This entry seeks, among 12 crystals that contain sulfur, one with a minimum direct gap of 2.1 eV, within 0.1 eV. The minimum direct gap is calculated for one candidate at a time with PBE in ABINIT 10.8.3. Relaxed structures served as input, obtained beforehand with PBEsol. The table lists the candidates with their known mean atomic masses.

| candidate | mean atomic mass (u) |
|---|---|
| Cd5Te4S (R3m) | 110 |
| BaMgSO (R3m) | 52 |
| GePbSeS (R3m) | 98 |
| Zn3BeSeS3 (R3m) | 48 |
| CdS (wurtzite) | 72 |
| Cd5SeS4 (I-4m2) | 77 |
| CuBS2 (I-42d) | 35 |
| MgCdS2 (P3m1) | 50 |
| MgZn2S3 (R3m) | 42 |
| Mg2Cd2HgS5 (R3m) | 63 |
| Al2S3 (R3) | 30 |
| Ba3Ta4Pb3S16 (C2/m) | 87 |

For crystals that contain sulfur, earlier results show that the minimum direct gap is mostly smaller where the mean atomic mass is higher. This rule guides which candidate comes next.

A first calculation, for Mg2Cd2HgS5, yields 1.0 eV.

Since the result falls short of the target, Al2S3 follows, its mean atomic mass being lower at 30 u. The result is 2.1 eV.

Here the crystal that was looked for is found, and no further candidates are needed.